The question was at which shear strain between [001] and [100] the mean nearest-neighbour distance of YZnPt (I4mm) came to 2.849 Å, within 0.001 Å. This was answered by PBE calculations in CP2K. The runs were limited to 0, +0.75, +1.5 and +2.25 %. No other settings were possible.

A first calculation at 0 % gave 2.855 Å.

The first run had used a setting at one end of the range, and its result was too high. Only settings on one side were left, so +0.75 % came next. It gave 2.849 Å.

The search ended here, since the result was inside the tolerance. Total: two runs.